Matching a wanted formation energy within crystals that contain gallium

This search looks among 12 crystals that contain gallium for one whose formation energy equals -0.542 eV/atom, within 0.010 eV/atom. Candidates are calculated one after the other with PET-MAD-S 1.6+D3(BJ) in UPET 0.3.1. Before the search begins, the mean nearest-neighbour distance of each candidate is taken from earlier calculations and listed in the table that follows.

\begin{tabular}{lr}
\hline
candidate & mean nearest-neighbour distance (Å) \\
\hline
Al2Ga3InP6 (R3) & 2.3666 \\
Al3GaAsP3 (R3m) & 2.3656 \\
AlGa3In2As5P (P1) & 2.4465 \\
Sc3Al4GaN8 (R-3m) & 2.0722 \\
Ga3In2P5 (I-4m2) & 2.3988 \\
Ga6Cu2As3PTe4 (Fmm2) & 2.4639 \\
Ga6SbAsP4 (Pm) & 2.3746 \\
Ga4Te2SeS (P3m1) & 2.4819 \\
AlGaIn2N4 (Cm) & 1.9685 \\
AlGa3In3Sb7 (R3m) & 2.6809 \\
Ga6InAs7 (R3m) & 2.4508 \\
Al2GaIn2As5 (Pm) & 2.4823 \\
\hline
\end{tabular}

For crystals that contain gallium, earlier results indicate that the formation energy is mostly higher where the mean nearest-neighbour distance is larger. The search uses this to decide which candidate to try.

The first calculation is for AlGaIn2N4. Its formation energy comes out as -0.619 eV/atom. Since the value is too low, a candidate with a larger mean nearest-neighbour distance is chosen next. This is Sc3Al4GaN8, whose mean nearest-neighbour distance is 2.0722 Å, and its result is -1.633 eV/atom. With Sc3Al4GaN8, the result moved away from the target instead of toward it. The mean nearest-neighbour distance is a useful guide but not a complete one, and the search continues. To bring the value up, the next candidate should have a larger mean nearest-neighbour distance. The choice is AlGa3In3Sb7, at 2.6809 Å, which gives -0.190 eV/atom. From the last two points, a straight line predicts a mean nearest-neighbour distance of roughly 2.5324 Å. The nearest remaining crystal is Al2GaIn2As5, with 2.4823 Å. It yields -0.458 eV/atom. By a straight line through the two latest results, the target lies near a mean nearest-neighbour distance of 2.4201 Å. So next is Ga3In2P5, at 2.3988 Å: -0.431 eV/atom. The calculation for Ga3In2P5 did not follow the rule of thumb and moved away from the target. This means the mean nearest-neighbour distance does not account for everything, and further candidates are tried. Since the value is too high, a candidate with a smaller mean nearest-neighbour distance is chosen next. This is Al2Ga3InP6, whose mean nearest-neighbour distance is 2.3666 Å, and its result is -0.539 eV/atom. The search is complete after six runs, because this crystal matches the target within the tolerance.